Using VASP with HSE06, we search for the thickness of a film with (110) faces at which the surface energy of Sr2ZnAsP (Cmc2_1) equals 0.663 J/m² within 0.010 J/m². The runs are restricted to 4.1, 8.2, 12.2 and 16.3 Å, and no other settings can be used.

At 8.2 Å, the first calculation gives 0.845 J/m². Since the value is too high and one run cannot indicate the direction, we try 4.1 Å next. This gives 0.662 J/m². As this falls within the tolerance, we stop the search, having made two runs in total.